# The mean nearest-neighbour distance of Hf2Ti3C2N3 (I4/mmm) as a function of biaxial strain in the (001) plane

For Hf2Ti3C2N3 (I4/mmm), we seek the biaxial strain in the (001) plane that brings the mean nearest-neighbour distance to 2.1106 Å, allowing a deviation of 0.0010 Å. The values come from VASP 6.6.1 calculations with optB86b-vdW. Calculations are available at 0, +0.8, +1.6 and +2.4 % and at no other settings.

A first calculation is made at 0 % and returns 2.1235 Å. The first run was placed at one end of the range of settings, and its result came out too high. Only settings on one side are left to try, so the search moves to +1.6 %, which gives 2.1104 Å. This lies within the tolerance of the target, and the search ends after two runs. Exactly 2.1106 Å would, by interpolation, correspond to roughly +1.576 %.